### Tuning the share of Ir replaced by Ru to reach a chosen lattice parameter a in Ir (fcc)

Take Ir (fcc). We change its share of Ir replaced by Ru until the lattice parameter a is 3.781 Å, within 0.003 Å. The calculations are PET-OMAD-S, done in UPET. There are runs at 0, 25, 50, 75 and 100 %. Those are the only settings we can use.

At 25 %, the first run gives 3.813 Å. The value is above the target. We do not yet know the direction, so the next run is at 0 %. That gives 3.829 Å. The last two runs define a straight line. That line reaches the target around 75 %. So we go to 75 %, which gives 3.782 Å. This meets the target 3.781 Å within the tolerance. No more runs are needed.